We have been determining, by calculation with LDA in the unnamed plane-wave code, which pressure gives Mo2C (Pbcn) a lattice parameter b of 5.921 Å to within 0.002 Å. The set of settings we were able to run comprises 0, 2.5, 5 and 7.5 GPa and nothing else.

We began at 0 GPa and obtained 5.966 Å. The value obtained so far was too high, and since pressure usually shortens the lattice parameters, the search moved to 5 GPa, which gave 5.937 Å. A straight line through the last two runs reaches the target at about 7.8 GPa. The nearest available setting is 7.5 GPa, and the run there gave 5.922 Å. That is close enough to the target of 5.921 Å, and no further runs were needed.